## Finding the biaxial strain in the (0001) plane that gives Mo2Se3S (P-3m1) a chosen minimum direct gap

The question is this. At what biaxial strain in the (0001) plane does the minimum direct gap of Mo2Se3S (P-3m1) reach 1.393 eV, within 0.020 eV? We answer it with r2SCAN+D3(BJ) calculations in VASP. Bear in mind that the runs are limited to -1.5, -0.75, 0, +0.75 and +1.5 %.

A first calculation at 0 % gives 1.474 eV. That is too high. A second point is needed to see the trend. At −0.75 % the value is 1.565 eV.

A linear estimate from the last two points puts the target near +0.67 %. We run at +0.75 %, the closest setting on offer, and get 1.401 eV. This meets the target of 1.393 eV. We stop here.